The goal is a mean nearest-neighbour distance of 2.478 Å for Mo2TeSeS2 (P3m1), within 0.002 Å. We look for the biaxial strain in the (0001) plane that gives it. The runs use LDA in VASP 6.6.1. Nothing between the listed points is computed. The available settings are -2.4, -1.2, 0, +1.2 and +2.4 %.

At 0 %, the first run gives 2.483 Å. Right now we are too high. From physics, stretching a crystal usually moves its atoms apart. So the next run should use −2.4 %. That run gives 2.469 Å. A linear estimate from the last two points puts the target near −0.9 %. We run at −1.2 %, the closest available setting. That gives 2.475 Å. Look at −1.2 % and 0 %, which sit next to each other. The target 2.478 Å falls between their results. But neither one is close enough. Of the two, −1.2 % comes closest, at 2.475 Å. Drawing a line between them, we would hit the target near −0.7 %.

Below is the full list of runs. Each row is one run, in the order it was made.

```
strain (%)	mean nearest-neighbour distance (Å)
0	2.483
-2.4	2.469
-1.2	2.475
```